## Locating a target value of elastic constant C11 among crystals of three elements

We sought, among 12 crystals of three elements, a crystal with an elastic constant C11 of 140.23 GPa, within 10.00 GPa. The elastic constant C11 was calculated for one candidate at a time with SevenNet-0 in SevenNet.

Each candidate's volume per atom is already known from earlier calculations, and the values are tabulated as follows.

| candidate | structure | volume per atom (Å³) |
|---|---|---|
| CuAsTe2 | R-3m | 23.4 |
| Si6GeC7 | R3m | 10.7 |
| BaCuO3 | P6_3/mmc | 14.1 |
| AlInCu | half-Heusler | 18.9 |
| MnAl4Cu | I422 | 15.2 |
| Co3Ni3Mo2 | P4mm | 11.8 |
| K2CdH4 | I4/mmm | 16.4 |
| AlCo4Si | P-6m2 | 11.0 |
| V6SnSb | Pm-3 | 15.2 |
| ZrWC2 | P-6m2 | 11.9 |
| TiBeCo2 | Heusler | 10.9 |
| ZnCuSe2 | R3m | 22.4 |

For crystals of three elements, earlier calculations indicate that the elastic constant C11 is mostly lower where the volume per atom is larger. This relation informed the order in which candidates were examined.

1. For Co3Ni3Mo2, taken first, the result is 318.45 GPa.
2. This is too high, so a crystal with a larger volume per atom was chosen next: AlInCu, with a volume per atom of 18.9 Å³. It gives 96.26 GPa.
3. The last two results, connected by a straight line, point to a volume per atom of around 17.5 Å³. Of those remaining, K2CdH4 lies nearest at 16.4 Å³ and yields 33.31 GPa.
4. That K2CdH4 lies further from the target than expected shows that the volume per atom is not all that matters. As the result falls short of the target, we turned to ZrWC2, whose volume per atom is smaller (11.9 Å³). The calculated value is 343.89 GPa.
5. As the result exceeds the target, we turned to MnAl4Cu, whose volume per atom is larger (15.2 Å³). The calculated value is 108.24 GPa.
6. Being below the target, this result points to a smaller volume per atom. BaCuO3, with 14.1 Å³, was therefore calculated next and gives 143.02 GPa.

This is the crystal sought, identified after six runs.